### Reaching a target transverse strain in NaCrSe2 (R-3m) by varying the strain along [1-100] under uniaxial stress

This study searches for the strain along [1-100] under uniaxial stress that brings the transverse strain of NaCrSe2 (R-3m) to -0.391 %, to within 0.040 %, using MACE-MPA-0 calculations in MACE. Only the settings -1.5, -0.75, +0.75 and +1.5 % were available for the runs.

A first calculation at -0.75 % returns 0.201 %.
At this point the result is too high. It is known that a crystal that is stretched in one direction usually shrinks across it. This points the search toward +0.75 %, where the value is -0.195 %.
From the last two runs, a linear estimate puts the target at about +1.49 %. The closest setting available is +1.5 %, and there the result is -0.385 %.
That value is close enough to the target of -0.391 %, and no further runs are needed.

The following table gathers every run from the preceding description, in chronological order.

| strain (%) | transverse strain (%) |
|---|---|
| -0.75 | 0.201 |
| 0.75 | -0.195 |
| 1.5 | -0.385 |